## Crystals that contain hafnium: selecting by mean nearest-neighbour distance

Which of these 13 crystals that contain hafnium has a mean nearest-neighbour distance of 3.0099 Å, within 0.0400 Å? Each candidate is calculated in turn, with PBEsol in VASP.

The table gives the mean atomic mass, known for all candidates.

```
candidate     structure  mean atomic mass (u)
Hf2TiSnO8          Immm                    54
HfTiMn2O6            R3                    43
HfSn          CsCl type                   149
Hf2TiNiSi8           Pm                    57
SrHfSnPbO6       P4/mmm                    69
ZrHfV2O8           P422                    42
RbHf2AlO6        P4/mmm                    57
Zr3HfS8           P-43m                    59
HfSn3Se8          Pm-3m                    97
Hf5CoSn3       P6_3/mcm                   145
SrHfZnCd3Sb4         Pm                   116
Hf2VO6            P-3m1                    56
SrHfCO             P3m1                    74
```

Earlier results for crystals that contain hafnium show a trend. Those with a higher mean atomic mass mostly have a larger mean nearest-neighbour distance. This guides the choice.

The search begins with Hf2TiSnO8, whose mean nearest-neighbour distance is 2.0071 Å. The result is below the target. So the next pick is HfSn, with a higher mean atomic mass of 149 u. It gives 3.0295 Å. This is the crystal that was sought.